The aim is to find, among 14 crystals that contain indium, one whose minimum direct gap is 0.385 eV to within 0.090 eV. Each candidate is calculated in turn with PBEsol, using GPAW. For each candidate, the volume per atom from earlier calculations is as follows.

| candidate | volume per atom (Å³) |
|---|---|
| In2SeS (Pmn2_1) | 24.192 |
| ScInCu2O4 (C2/m) | 13.160 |
| AlInAsP (Pmn2_1) | 23.913 |
| AlInO3 (P6_3/mmc) | 10.948 |
| InAgO2 (R-3m) | 14.602 |
| Cs2InTlF6 (Fm-3m) | 20.801 |
| In2TeS2 (I4_1md) | 30.792 |
| Al3InP4 (Amm2) | 21.619 |
| In4AsP3 (P-43m) | 25.945 |
| InCuCl4 (R-3m) | 22.082 |
| LaSc4InN6 (C2/m) | 12.592 |
| In2IBr (Amm2) | 32.345 |
| Al2GaIn2Sb5 (Imm2) | 30.908 |
| In3Os (P4_2/mnm) | 22.174 |

For crystals that contain indium, earlier calculations suggest that the volume per atom and the minimum direct gap tend to move in opposite directions: a larger volume per atom mostly means a smaller minimum direct gap. That guides which candidate to try. To start, we calculate AlInO3 and get 2.612 eV. Being too high, this points towards a larger volume per atom. The candidate In4AsP3, with a volume per atom of 25.945 Å³, gives 0.338 eV. With that, the crystal we were after is found, after two runs.